Among 14 crystals that contain lithium, one with a band gap of 2.11 eV, within 0.10 eV, was sought. Candidates were calculated one after another with PBEsol, using Quantum ESPRESSO.

Values of mean nearest-neighbour distance from earlier calculations were available for all candidates and are given below.

```
candidate	structure	mean nearest-neighbour distance (Å)
Li2PdSe2	Immm	2.4733
LiAgH2O2	Pma2	1.3376
LiAlSi	half-Heusler	2.5525
LiSrH3	cubic perovskite	2.0302
LiFeNi3AgO8	R3m	1.9153
Li2O	antifluorite	1.9842
Li2AuAsS4	P-42m	2.2940
LiAlO2	P3m1	1.7733
LiCdAs	half-Heusler	2.7027
LiAuSn2	P-3m1	2.7220
CaLiAlHg	F-43m	2.9384
Li4TaNb3O12	R3	1.9234
NaLi2CuO2	I4mm	1.9272
LiH	P6_3/mmc	1.8678
```

Among crystals that contain lithium, a larger mean nearest-neighbour distance had mostly gone with a smaller band gap in earlier results. The choice was guided by this.

For the first candidate, Li2AuAsS4, the result was 0.25 eV. To raise the value, LiAlO2 was calculated next, its mean nearest-neighbour distance being 1.7733 Å and thus smaller. The result was 2.07 eV. This crystal matched the target of 2.11 eV, and the search was ended after two runs.